**Searching crystals that contain calcium for a given effective electron mass**

Here we look for a crystal among 13 crystals that contain calcium with an effective electron mass of 0.433 mₑ, within 0.020 mₑ, calculating the effective electron mass with PBEsol in VASP 6.6.1 candidate by candidate.

For each candidate, the band gap is known from earlier calculations:

| candidate | structure | band gap (eV) |
|---|---|---|
| Ca2PF | P-3m1 | 0.418 |
| Ca2ZnO3 | P-3m1 | 3.070 |
| CaCu2SiSeS3 | Cm | 1.438 |
| Ba2CaAs2 | Cmc2_1 | 0.788 |
| CaBiAsO6 | P312 | 1.618 |
| CaMoO4 | I4_1/a | 3.354 |
| Ca2SbI | P3m1 | 1.548 |
| Ca10As5Br4Cl | R-3m | 1.289 |
| BaCaPI | Pmm2 | 0.505 |
| CaMgS2 | P4/mmm | 2.127 |
| Ca4Bi2S | I4/mmm | 0.564 |
| Ca2BiCl | P3m1 | 0.936 |
| Ca3CdO4 | Pm-3m | 1.165 |

In earlier results for crystals that contain calcium, the ones with a larger band gap mostly had a larger effective electron mass as well. This serves as a guide for the search.

A first calculation for Ca2PF yields an effective electron mass of 0.206 mₑ.

Too low. Moving to a larger band gap, the next choice is Ba2CaAs2 (0.788 eV), which yields 0.353 mₑ.

A linear estimate from the last two results points to a band gap of about 0.989 eV. Ca2BiCl, at 0.936 eV, is the nearest of those left, and its result is 0.233 mₑ.

This does not follow the rule of thumb: Ca2BiCl moves away from the target. Other factors besides the band gap play a part, so more candidates are tried. Since the result is below the target, a crystal with a larger band gap comes next. Ca10As5Br4Cl, at 1.289 eV, gives 0.427 mₑ.

That matches 0.433 mₑ within the tolerance, so this crystal is the one sought, found after four runs.